Finding a wanted work function among films with (11-20) faces that contain carbon

In this section I look among 11 films with (11-20) faces that contain carbon for one whose work function is 4.885 eV, to within 0.050 eV. Each candidate was calculated in turn with PBEsol, using GPAW 26.7.0. From earlier calculations, the mean nearest-neighbour distance of each candidate is already known. I list these values in the following table.

| candidate | crystal structure | film | mean nearest-neighbour distance (Å) |
|---|---|---|---|
| Zr2Hf3W5C5(11-20) | – | 8 Å, Zr at the surface | 2.10 |
| MoSiC2(11-20) | P6_3mc | 7.7 Å | 1.89 |
| SiC(11-20) | P3m1 | 9.3 Å | 1.74 |
| TaMoC2(11-20) | P-6m2 | 4.4 Å | 2.08 |
| TiMoC(11-20) | P3m1 | 7.5 Å | 2.04 |
| SiC2(11-20) | P-3m1 | 8.7 Å | 1.61 |
| ZrTaC2(11-20) | R-3m | 6.4 Å | 2.12 |
| TaSiC2(11-20) | P6_3mc | 8.0 Å | 1.91 |
| Ta2C(11-20) | CdI2 type | 4.6 Å | 2.10 |
| Si2GeC(11-20) | R3m | 7.0 Å | 2.00 |
| Si2Ge2SnC(11-20) | P3m1 | 7.6 Å | 2.18 |

For films with (11-20) faces that contain carbon, previous results indicate that the work function is mostly smaller when the mean nearest-neighbour distance is larger. This tells me which candidate to take next.

The search starts with Ta2C(11-20). Its work function is 3.727 eV. Since the value falls short of the target, the next candidate should have a smaller mean nearest-neighbour distance. I chose SiC(11-20) (1.74 Å) and obtained 4.817 eV. The result is below the target. Moving to a smaller mean nearest-neighbour distance, I took SiC2(11-20), at 1.61 Å, which gives 4.898 eV. This is the crystal I was looking for, so the search ends here, after three runs.